The search covers 12 crystals of space group P2/m, with the goal of a longitudinal speed of sound of 5.8 km/s to within 0.2 km/s. Candidates are calculated one by one with MACE-MPA-0 as implemented in MACE 0.3.16.

The mean atomic mass of each candidate is already known and is listed in the table below.

| candidate | mean atomic mass (u) |
|---|---|
| ScIn3Cu4O8 | 48.2 |
| ScAlGa2N4 | 33.4 |
| LiGa2Ag | 63.6 |
| TaNb2VO8 | 45.5 |
| Y6ScAlN8 | 44.8 |
| CoCuPt2 | 128.2 |
| Co3PtTe4 | 110.3 |
| NiAu2Pt | 161.9 |
| CrFeB8 | 19.4 |
| Mg2ZnGeO4 | 31.3 |
| NaLiNi2O4 | 26.4 |
| Nb12AlAgPt2 | 102.5 |

Among crystals of space group P2/m, a higher mean atomic mass has mostly gone with a lower longitudinal speed of sound in earlier results, and the search makes use of this. The calculation for ScIn3Cu4O8, the first candidate, gives 5.2 km/s. The value falls short of the target. The next choice is ScAlGa2N4, which has a lower mean atomic mass of 33.4 u, and the calculation gives 7.9 km/s. The last two results, joined by a straight line, indicate a mean atomic mass of about 44.9 u. The next candidate is therefore Y6ScAlN8, whose mean atomic mass of 44.8 u is closest, and the calculation gives 7.4 km/s. Because the last result is too high, the search moves to a crystal with a higher mean atomic mass, namely TaNb2VO8 (45.5 u). The result is 6.2 km/s. The interval from 45.5 u to 48.2 u is where, according to the results and the guiding rule, the mean atomic mass of the wanted crystal should lie. None of the candidates not yet computed falls inside it, and the search therefore ended without a result. Its closest approach was TaNb2VO8, at 6.2 km/s.